## Screening crystals that contain magnesium for a given electronic permittivity

This section looks for an electronic permittivity of 2.87, within 0.10, among 16 crystals that contain magnesium. We compute the electronic permittivity of each candidate separately, with PBE+D3(BJ) in Quantum ESPRESSO.

For each candidate, the band gap is known from earlier work. The table collects these results.

| candidate | structure | band gap (eV) |
|---|---|---|
| MgTe | wurtzite | 2.578 |
| Mg2BrCl3 | P3m1 | 4.613 |
| Mg2ZnCl6 | C2/m | 4.596 |
| MgI2 | CdI2 type | 3.487 |
| MgCd2Cl6 | P-31m | 3.763 |
| Na2MgF4 | I4/mmm | 5.872 |
| MgCl2 | CdI2 type | 5.548 |
| MgO | P6_3/mmc | 3.426 |
| MgB2H8 | P-3m1 | 4.729 |
| MgBr2 | CdI2 type | 4.370 |
| MgB2Cl8 | P-3m1 | 3.482 |
| MgCl2 | P-4m2 | 5.001 |
| Mg2IBr3 | P3m1 | 3.028 |
| MgZnI4 | P2/m | 1.967 |
| MgCdCl4 | P2/m | 3.821 |
| MgTe | zinc blende | 2.530 |

In earlier results for crystals that contain magnesium, the band gap and the electronic permittivity mostly move in opposite directions. A larger band gap thus points to a lower electronic permittivity. This guides the choice.

1. We start with MgTe (zinc blende). The calculated electronic permittivity is 5.57.
2. This lies above the target. We therefore try MgCl2 (CdI2 type), whose band gap is larger, at 5.548 eV. Its result is 2.89.

This meets the target of 2.87, so the search ends here.